### TiS2 (CdI2 type): biaxial strain in the (0001) plane required for a target maximum zone-centre phonon frequency without LO shift

Aim: find the biaxial strain in the (0001) plane at which TiS2 (CdI2 type) has a maximum zone-centre phonon frequency without LO shift of 384.84 cm⁻¹, within 2.00 cm⁻¹. Calculations with LDA in SIESTA. Runs can be set up at -3, 0, +1.5 and +3 %. Intermediate settings are not possible.

Run 1, at 0 %, gives 389.12 cm⁻¹. The value is above the target, and the direction is not yet known. Second run at +3 % gives 365.77 cm⁻¹. The target lies between the results at 0 % and +3 %. Next run at +1.5 %, between them: 378.77 cm⁻¹. The target 384.84 cm⁻¹ falls between the results of the neighbouring settings 0 % and +1.5 %. Neither is within tolerance. Best available: 0 %, 389.12 cm⁻¹. By linear interpolation the target would be reached near +0.6 %.